The aim is the biaxial strain in the (0001) plane at which WMoN2 (P-3m1) has a volume per atom of 9.859 Å³ (tolerance 0.030 Å³). Runs were done with PET-OMat-S in UPET. There are no runs outside -2, -1, 0, +1 and +2 %, so intermediate settings cannot be checked.

Starting at 0 % gives 10.125 Å³.

The last value is too high, and stretching a crystal usually gives it more volume. The next setting is therefore -2 %, with a result of 9.839 Å³.

The target was 9.859 Å³, and this result is within the tolerance, which ends the search.

If exactly 9.859 Å³ is wanted, interpolating the runs gives roughly -1.86 %.